For GeSnO4 (Cmmm), I searched for the strain along [010] under uniaxial stress that gives a volume per atom of 10.694 Å³ within 0.010 Å³, using rigid-ion Morse in LAMMPS. Only -1.5, -0.75, 0, +0.75 and +1.5 % can be run, and nothing in between.

I began at 0 % and got 10.636 Å³. The last value is too low, and stretching a crystal usually gives it more volume. The next setting is therefore +0.75 %, with a result of 10.695 Å³.

The target was 10.694 Å³, and this result is within the tolerance, which ends the search. The exact value 10.694 Å³ lies at about +0.737 %, by interpolation between runs.